## Finding the biaxial strain in the (001) plane that gives CsSnI2Br (P4/mmm) a chosen minimum direct gap

At what biaxial strain in the (001) plane does the minimum direct gap of CsSnI2Br (P4/mmm) come to 0.50 eV, give or take 0.01 eV? This search answers the question with r2SCAN calculations run in GPAW. Runs are available at -1.5, -0.75, 0, +0.75 and +1.5 % and at no other settings.

A first calculation at +1.5 % returns 0.54 eV. With the first run at a limit of the range and its value too high, the remaining choices all lie on one side. The run at 0 % yields 0.46 eV. At +0.75 %, the available setting closest to the linear estimate of +0.75 % from the last two runs, the result is 0.50 eV. The result is close enough to the target of 0.50 eV, and no further runs are needed.